To find a crystal with a lattice parameter b of 4.3207 Å, within 0.0100 Å, among 12 crystals of space group Pm, the candidates are calculated successively with Stillinger-Weber in LAMMPS.

Each candidate is listed below with its mean atomic mass, which does not need to be calculated.

```
candidate     mean atomic mass (u)
Zn5CdHg2Te8                 116.33
ZnCd3TeSeS2                  84.16
Zn2Cd4Se3S3                  76.12
Hg4SeS3                     122.19
Zn2Hg4Te3S3                 117.67
Zn5HgS6                      59.99
Zn3Cd3Te4SeS                 96.23
Zn3HgSe4                     89.08
ZnCd2HgSe2S2                 89.11
Zn2Hg4Te3Se3                129.40
ZnCd3S4                      66.36
Zn2Hg2Te3S                  118.35
```

For crystals of space group Pm, earlier results suggest that a higher mean atomic mass usually accompanies a larger lattice parameter b, and the candidates are chosen with this in mind. The first calculation, for Zn3HgSe4, gives a lattice parameter b of 4.0758 Å. The result lies below the target. A candidate with a higher mean atomic mass is therefore selected, namely Hg4SeS3, at 122.19 u, and its calculation yields 4.1784 Å. To raise the result, the search moves to a higher mean atomic mass, selecting Zn2Hg4Te3Se3 (129.40 u). The value obtained is 4.3164 Å. The result matches the target of 4.3207 Å, so this crystal is the one sought.